Which strain along [001] under uniaxial stress brings ZrTiTe4 (P2/m) to the set density

The question is at which strain along [001] under uniaxial stress the density of ZrTiTe4 (P2/m) comes to 6.356 g/cm³, within 0.007 g/cm³. It is settled by rev-vdW-DF2 calculations run in VASP 6.6.1. We can run at -2, -1, 0, +1 and +2 %, nothing in between.

The first run, at -1 %, gives 6.428 g/cm³.
Next run: +1 %, chosen because the value is too high and stretching a crystal usually lowers its density. It gives 6.356 g/cm³.
The search ends with this run, as the result lies within the tolerance.